We vary the pressure for GaInCu2O4 (P-3m1). The goal is a minimum direct gap of 1.131 eV, within 0.010 eV. The calculations use PBEsol in VASP. The runs are limited to 0, 3, 6, 9 and 12 GPa.

The first setting tried is 0 GPa. It yields 0.981 eV.

The first run was made at an extreme setting. Its result was too low. That leaves only the settings on one side. The next choice is 6 GPa, which gives 1.129 eV.

The value lies within the tolerance. We stop after two runs.